Which of 13 crystals of space group Fm-3m has a density of 7.371 g/cm³, within 0.200 g/cm³? The density is calculated with SCAN in VASP, one candidate at a time.

Each candidate's mean atomic mass is already available, as the table shows.

| candidate | mean atomic mass (u) |
|---|---|
| Ca6SiGeN2 | 36.92 |
| Ba2HfTiO6 | 59.70 |
| Rb2SnCl6 | 55.82 |
| SrHf2PbO6 | 74.78 |
| Ba2TiNbO6 | 51.14 |
| KLaTa2O6 | 63.59 |
| Ca6AuSiN2 | 49.35 |
| Cs2SnI6 | 127.33 |
| Ca6SiSnN2 | 41.53 |
| Rb2TeI6 | 117.77 |
| Cu3Sn | 77.34 |
| Ba2TiPbO6 | 62.57 |
| Li3Sb | 35.65 |

For crystals of space group Fm-3m, earlier results show that mean atomic mass and density mostly rise together: a higher mean atomic mass usually means a higher density. The choice follows from this.

The search starts with Ca6SiSnN2, which gives 3.055 g/cm³. Too low. A higher mean atomic mass should help, so the next candidate is SrHf2PbO6, with a mean atomic mass of 74.78 u. It gives 9.033 g/cm³. From a straight line through the two latest results, we expect the target near a mean atomic mass of 65.54 u. The nearest remaining candidate is KLaTa2O6, with 63.59 u, which gives 8.168 g/cm³. A linear estimate based on the last two results points to a mean atomic mass of about 53.28 u. We take Ba2TiNbO6, whose mean atomic mass of 51.14 u is closest among those left, and get 6.353 g/cm³. The linear estimate from the last two results is a mean atomic mass of about 58.12 u. Of the crystals left, Ba2HfTiO6, at 59.70 u, is nearest, and it gives 7.348 g/cm³. No further crystals need to be checked, since this one is within the tolerance of the target.